# Which of the crystals that contain ruthenium comes closest to the wanted degree of spin polarisation near the Fermi level

Which of 10 crystals that contain ruthenium has a degree of spin polarisation near the Fermi level of 50 %, within 2 %? The degree of spin polarisation near the Fermi level is calculated with RPBE in GPAW, one candidate at a time. Prior to the calculations, each structure was relaxed using PBE.

The candidates and their known mean atomic masses are listed here.

| candidate | mean atomic mass (u) |
|---|---|
| SrRuO3 (I4/mcm) | 47 |
| NiRu (P3m1) | 80 |
| Fe2PtRu (P4/mmm) | 102 |
| Ba2TaRuO6 (P4/mmm) | 65 |
| Fe2NiRu (P4/mmm) | 68 |
| LaRu3Pb2 (P6/mmm) | 143 |
| CoRu2 (CdI2 type) | 87 |
| Sr2RuSnO6 (C2/m) | 49 |
| Co2RuSi (Heusler) | 62 |
| YRu3SiSn (P-6m2) | 90 |

The choice is guided by earlier results for crystals that contain ruthenium. In these, a higher mean atomic mass mostly accompanies a lower degree of spin polarisation near the Fermi level.

The first candidate is YRu3SiSn. Its degree of spin polarisation near the Fermi level comes out as 16 %. The value lies below the target. Next comes Sr2RuSnO6, which has a lower mean atomic mass, namely 49 u, and gives 100 %. A linear estimate places the target at a mean atomic mass of about 73 u. Among those not yet calculated, Fe2NiRu comes closest with 68 u. It yields 25 %. A straight line through the last two results puts the target at a mean atomic mass of about 62 u. Of the remaining candidates, Co2RuSi is nearest, with 62 u. It gives 49 %. The target was 50 %. This crystal meets it within the tolerance, so the search stops here.